Calculations with r2SCAN in VASP 6.6.1 serve to find the biaxial strain in the (001) plane that brings the density of TiPt3Si4 (Pm) to 10.18 g/cm³, to within 0.01 g/cm³. Calculations are available only at -2.25, -1.5, -0.75 and 0 %, so the answer must be chosen from these settings.

The search begins at -2.25 % with a value of 10.33 g/cm³. It is known that stretching a crystal usually lowers its density. The present value is too high, so the search moves to -0.75 % and obtains 10.18 g/cm³. This meets the target of 10.18 g/cm³ within the tolerance, and no further runs are needed.